This search looked among 11 crystals of four elements for one with a minimum optical phonon frequency of 200.9 cm⁻¹, within 6.0 cm⁻¹. Candidates were calculated one after another using r2SCAN in the unnamed plane-wave code. For each candidate, the bulk modulus from earlier calculations is given here.

```
candidate,structure,bulk modulus (GPa)
MnCoRhGe,F-43m,196
In3BAs2P2,R3m,70
Ta2NbCN2,Amm2,306
Hg3TeSeS,P3m1,47
AlGa5SbP5,P3m1,80
AlGaInSb3,Cm,51
In6Sb3As2P,P3m1,50
AlGaAg2Se4,I-4,58
AlGaInP3,Cm,82
TiAlCuW,F-43m,162
Mg2Cd2TeSe3,P3m1,47
```

Candidates were chosen using a trend seen in earlier results for crystals of four elements, where a higher bulk modulus mostly came with a higher minimum optical phonon frequency. The first candidate was TiAlCuW, with a minimum optical phonon frequency of 164.9 cm⁻¹. Being too low, this pointed to a crystal with a higher bulk modulus. The choice was MnCoRhGe, with 196 GPa, and it gave 200.9 cm⁻¹. This crystal met the target of 200.9 cm⁻¹ and was therefore the one sought.